Goal: among 12 crystals of space group P3m1 that contain oxygen, find one with a band gap of 1.9 eV within 0.2 eV. The band gap is computed with RPBE in GPAW 26.7.0 for one candidate after another. The geometries come from an earlier relaxation with PBEsol.

Known values of the mean atomic mass for all candidates:

```
candidate  mean atomic mass (u)
MgZnO2                       30
TiSi3O8                      22
LaAgTeO                      98
ZrHfTiO6                     46
Mg2ZnCdO4                    36
InAgTeO                      92
MgCd2O3                      50
YAgTeO                       85
HfSi2GeO8                    36
Mg4SiGeO8                    23
SiGeSn4O8                    50
Si2GeSnO8                    31
```

Earlier results for crystals of space group P3m1 that contain oxygen show that those with a higher mean atomic mass mostly have a smaller band gap. This relation guides the choice among the candidates.

Starting with Mg4SiGeO8, I obtain a band gap of 4.2 eV. The value lies above the target, which points to a higher mean atomic mass. The next candidate is SiGeSn4O8, with 50 u, and it yields 1.4 eV. A straight line through the last two results puts the target at a mean atomic mass of about 45 u. Of the remaining candidates, ZrHfTiO6 comes nearest (46 u), and it gives 2.0 eV. This is the crystal I was looking for, so the search ends here.